Which of 12 crystals of three elements has a density of 6.3 g/cm³, within 0.2 g/cm³? The density is calculated with PET-MAD-S 1.6 in UPET 0.3.1 for one candidate at a time. Candidates and their known mean atomic mass:

| candidate | structure | mean atomic mass (u) |
|---|---|---|
| ZrSnO4 | Pmmn | 45.66 |
| Mg2SnO4 | spinel | 33.05 |
| Ga2CS | R3m | 45.88 |
| SiPb2C | Pmm2 | 113.62 |
| Cs2HfS3 | P2_1/m | 90.08 |
| Y3InN4 | C2/m | 54.70 |
| Ca2SeS | R-3m | 47.80 |
| MgZr2Hf | Pmm2 | 96.31 |
| Sc4In3N7 | R3m | 44.45 |
| WMo3N4 | Imm2 | 65.96 |
| AlCuAg4 | Pm | 87.00 |
| Ga4PN3 | P-43m | 43.99 |

Among crystals of three elements, a higher mean atomic mass mostly goes with a higher density, according to earlier results. The search uses this.

SiPb2C is calculated first: 7.7 g/cm³.

Too high. Next is MgZr2Hf, with the lower mean atomic mass of 96.31 u, giving 7.1 g/cm³.

From a straight line through the last two points, the target corresponds to a mean atomic mass of about 73.23 u. WMo3N4, at 65.96 u, comes nearest among those left and yields 10.9 g/cm³.

Against the rule of thumb, WMo3N4 lies further from the target. So mean atomic mass does not decide alone. The search goes on. A candidate with a lower mean atomic mass should bring the value down. The next one is Mg2SnO4, whose mean atomic mass is 33.05 u, and it gives 4.9 g/cm³.

Linear estimate: target at mean atomic mass ≈ 40.73 u. The closest remaining candidate, Ga4PN3 at 43.99 u, gives 5.5 g/cm³.

The last two results, joined by a straight line, place the target near a mean atomic mass of 58.58 u. Y3InN4, with 54.70 u, is closest of those left. Result: 6.4 g/cm³.

With a target of 6.3 g/cm³, this crystal meets the criterion, and no further crystals are needed.